## A crystal with a given ionisation energy among films that contain gallium

Search over 14 films that contain gallium for an ionisation energy of 5.18 eV within 0.05 eV. Method: PBE in Quantum ESPRESSO, one candidate per run. From earlier calculations, the candidates have the following band gaps.

| candidate | crystal structure | film | band gap (eV) |
|---|---|---|---|
| GaN(110) | zinc blende | 9.7 Å | 1.5 |
| GaIn3Sb4(010) | Cm | 11.6 Å | 0.5 |
| GaIn2As2P(100) | Imm2 | 6.3 Å | 0.5 |
| Ga2In2AsP3(11-20) | R3m | 10.2 Å | 1.0 |
| Ga2In3As3P2(11-20) | R3m | 8.4 Å | 1.1 |
| GaCuSe2(110) | I-42d | 4.0 Å | 1.8 |
| ScGaIn2O6(11-20) | P-6m2 | 6.9 Å | 1.6 |
| Al3Ga2Sb4As(100) | Imm2 | 8.7 Å | 0.6 |
| Ga2InSb2P(11-20) | P3m1 | 6.5 Å | 0.5 |
| Ga4InSb5(11-20) | R3m | 6.7 Å | 0.2 |
| GaInSb2(11-20) | P3m1 | 9.1 Å | 0.9 |
| GaBPN(11-20) | R3m | 4.8 Å | 0.5 |
| Al3Ga2As5(11-20) | R3m | 6.1 Å | 0.3 |
| Ga3SbAsP(010) | Cm | 4.1 Å | 1.4 |

The choice is guided by earlier results for films that contain gallium: a larger band gap mostly means a higher ionisation energy.

Start with Ga4InSb5(11-20): 4.60 eV. The result is too low. Ga2In2AsP3(11-20), with the larger band gap of 1.0 eV, follows and gives 5.10 eV. A straight line through the last two results puts the target at a band gap of about 1.1 eV. Nearest among those left is Ga2In3As3P2(11-20) (1.1 eV), which gives 5.08 eV. The result for Ga2In3As3P2(11-20) moved away from the target, against the rule of thumb, so band gap is not all that counts. The search continues. We need to go up, so we try a larger band gap: Ga3SbAsP(010) at 1.4 eV, which gives 5.17 eV. This crystal is therefore the answer, found after four runs.